### Crystals of space group Fm-3m screened by density

Which of 10 crystals of space group Fm-3m had a density of 9.1 g/cm³, to within 0.2 g/cm³, was determined by calculating one candidate at a time with PBE in the unnamed code. Each candidate was listed with its mean atomic mass, which was known beforehand.

| candidate | mean atomic mass (u) |
|---|---|
| NiSi2 | 38.3 |
| Ga3H | 52.5 |
| Sc3Cu | 49.6 |
| WSe2 | 113.9 |
| Ga7As | 70.4 |
| Mg2OsH6 | 27.2 |
| CsSi6P8 | 36.6 |
| Na3SbF6 | 30.5 |
| Ca7Ge | 44.1 |
| Ca2YFeC6N6 | 23.8 |

The choice of candidates followed earlier results for crystals of space group Fm-3m, in which a higher mean atomic mass mostly came with a higher density.

Ca2YFeC6N6 was calculated first and gave 2.0 g/cm³. Since the value was below the target, the search moved to a higher mean atomic mass with WSe2, at 113.9 u, which gave 9.2 g/cm³. WSe2 gave 9.2 g/cm³, which met the target of 9.1 g/cm³, and the search ended after two runs.